Which volume per atom brings the pressure of SnO2 (fluorite) to -0.1 GPa, within 0.6 GPa, can be answered with PBEsol calculations in the unnamed code, and that is what was done here. Runs are only possible at 10.689, 10.958, 11.177, 11.371 and 11.396 Å³, so the answer has to come from one of those settings.

The search begins at 11.396 Å³, which gives -7.4 GPa. At this point the result is too low. We know that a smaller volume means a higher pressure, so the search moves to 11.177 Å³, and that run gives -4.0 GPa. Drawing a straight line through the two most recent points puts the target near 10.926 Å³, so the next run is at 10.958 Å³, the closest setting available, and it yields -0.1 GPa. That is within the tolerance of the target, so the search stops here.